## The biaxial strain in the (010) plane required for a given volume per atom of ZrTi2Pb3O9 (Pm)

This entry determines the biaxial strain in the (010) plane at which ZrTi2Pb3O9 (Pm) attains a volume per atom of 13.331 Å³, within a tolerance of 0.020 Å³. The calculations use PBEsol and were run in Quantum ESPRESSO 7.5. Calculations can be performed only at the following settings: 0, +1, +2 and +3 %.

The first run, at 0 %, gives 13.192 Å³. The next run uses +1 % and gives 13.342 Å³. This setting was chosen because the value so far was too low, and stretching a crystal usually gives it more volume. The result is thus close enough to the target, and the search is complete after two runs. If one interpolates between the runs, the setting for exactly 13.331 Å³ is about +0.93 %.